## Setting the minimum direct gap of GeSnO4 (Cmmm) by varying the strain along [010] under uniaxial stress

We search for the strain along [010] under uniaxial stress that sets the minimum direct gap of GeSnO4 (Cmmm) to 0.816 eV within 0.008 eV. Each run uses PBEsol in VASP. Calculations are available only at -1.2, 0, +1.2 and +2.4 %.

We start at +1.2 %. This gives 0.874 eV. The first value is too high. To learn which way to move, we run at 0 %. This gives 0.929 eV. The last two runs define a straight line. This line meets the target at about +2.5 %. We use +2.4 %, the nearest available setting, and obtain 0.821 eV. The search is complete after three runs, as this result lies within the tolerance.